Task: find, among 8 crystals that contain bismuth, a crystal whose minimum direct gap is 0.62 eV (tolerance 0.10 eV). Method: r2SCANh, program: VASP 6.6.1, one candidate per run. The structures used here are those relaxed with PBE. The candidates, with their known mean atomic mass:

\begin{tabular}{lr}
\hline
candidate & mean atomic mass (u) \\
\hline
Al3BiO6 (R3) & 38.59 \\
In3BiO6 (R3) & 64.94 \\
NbBiO5 (Cc) & 54.55 \\
Sc3BiO6 (R3) & 43.98 \\
Sr4Bi2O (I4/mmm) & 112.06 \\
NaLaBiI (P4/mmm) & 124.44 \\
NaLuBiI (P4/mmm) & 133.46 \\
Mn2BiCl (P-6m2) & 88.58 \\
\hline
\end{tabular}

Earlier results for crystals that contain bismuth show that those with a higher mean atomic mass mostly have a smaller minimum direct gap. This guides the choice of the next candidate. We start with Sr4Bi2O. The result is 1.90 eV. Too high, so a higher mean atomic mass is chosen: NaLuBiI, at 133.46 u. Result: 0.61 eV. The tolerance is met, and the search ends with this crystal.